## Finding a crystal with the right mean nearest-neighbour distance among crystals of space group P2_1/m that contain germanium

Among 11 crystals of space group P2_1/m that contain germanium, which one has a mean nearest-neighbour distance of 2.398 Å, within 0.030 Å? We calculate the mean nearest-neighbour distance one candidate at a time with r2SCAN in VASP 6.6.1. Each candidate's mean atomic mass is already available, as listed here:

```json
[
  {"candidate": "GeSn2N4", "mean atomic mass (u)": 52},
  {"candidate": "SiGe3", "mean atomic mass (u)": 61},
  {"candidate": "Si3Ge", "mean atomic mass (u)": 39},
  {"candidate": "Ge2SiN4", "mean atomic mass (u)": 33},
  {"candidate": "GeSn2As4", "mean atomic mass (u)": 87},
  {"candidate": "NiPdGe2", "mean atomic mass (u)": 78},
  {"candidate": "Ba2GeTe2Se2", "mean atomic mass (u)": 109},
  {"candidate": "Si2GeSb4", "mean atomic mass (u)": 88},
  {"candidate": "Si2GeP4", "mean atomic mass (u)": 36},
  {"candidate": "Ni2SiGe", "mean atomic mass (u)": 55},
  {"candidate": "HfTaSiGe", "mean atomic mass (u)": 115}
]
```

So, going by earlier results for crystals of space group P2_1/m that contain germanium, a higher mean atomic mass mostly means a larger mean nearest-neighbour distance, and that is how the candidate is chosen. Our first pick is Ni2SiGe. It comes out at 2.292 Å. Since that is too low, SiGe3, with a higher mean atomic mass of 61 u, is next. Result: 2.412 Å. So this is the crystal we were looking for.